**Search for a specific minimum direct gap among crystals of space group P4/mmm that contain sulfur**

Which of the 8 crystals of space group P4/mmm that contain sulfur has a minimum direct gap within 0.03 eV of 2.11 eV? I calculated the candidates in turn with PBE, using GPAW. Before these calculations, the structures were relaxed with a different method, PBEsol. The candidates and their known mean atomic masses are as follows.

```
candidate  mean atomic mass (u)
Ca2SeS                     47.8
Li5AgSO2                   23.0
Sr2SeS                     71.6
Sr2SO                      55.8
Pb2SeS                    131.4
Ba2SeS                     96.4
MgCdS2                     50.2
Ca2SO                      32.1
```

Among crystals of space group P4/mmm that contain sulfur, a higher mean atomic mass has generally gone together with a smaller minimum direct gap in earlier results. The selection here is guided accordingly. For the first candidate, MgCdS2, the minimum direct gap comes out as 1.54 eV. That is too low, so the next candidate should have a lower mean atomic mass: Li5AgSO2, at 23.0 u. It gave 2.64 eV. Draw a straight line through the last two points. It reaches the target at a mean atomic mass of roughly 36.1 u. Ca2SO, at 32.1 u, is the closest match left. It gives 2.30 eV. A linear estimate from the last two points places the target near a mean atomic mass of 37.2 u. The closest remaining candidate is Ca2SeS, at 47.8 u, which yielded 2.12 eV. With this result, the crystal sought has been found, after four runs.